Using PBE in the unnamed code, we calculate the volume per atom of 13 crystals that contain silicon one by one until a value of 22.86 Å³, within 0.60 Å³, is found.

For every candidate we already know the mean atomic mass, as given in the following table.

| candidate | mean atomic mass (u) |
|---|---|
| ZnPt9Si6 (P1) | 124 |
| HfSi3O8 (P1) | 33 |
| Si5Cl (P4/mmm) | 29 |
| Ru3Si (P6_3/m) | 83 |
| Hf2Si3 (P4/mmm) | 88 |
| Si2Te4S (P-3m1) | 86 |
| SiC2 (R-3m) | 17 |
| AuSiSb3 (cubic perovskite) | 118 |
| Hg2Si (antifluorite) | 143 |
| MgSiSe3 (cubic perovskite) | 58 |
| CoSi (Pmma) | 44 |
| V2SiN2 (P-6m2) | 32 |
| RuSi4Ge2 (Cmcm) | 51 |

Among crystals that contain silicon, a higher mean atomic mass mostly goes with a larger volume per atom, as earlier results show. This tells us which candidates to try first. We begin with Si5Cl, whose volume per atom comes out at 21.59 Å³. Too low. Following the rule of thumb, we move to a higher mean atomic mass and calculate HfSi3O8 (33 u), which gives 18.51 Å³. With HfSi3O8 the value moves away from the target, which shows that the mean atomic mass is not the only factor. We carry on with the search. We are below the target, so a crystal with a higher mean atomic mass comes next. For MgSiSe3, with 58 u, the value is 22.96 Å³. With this value inside the tolerance, the search is complete after three runs, and this crystal is the one sought.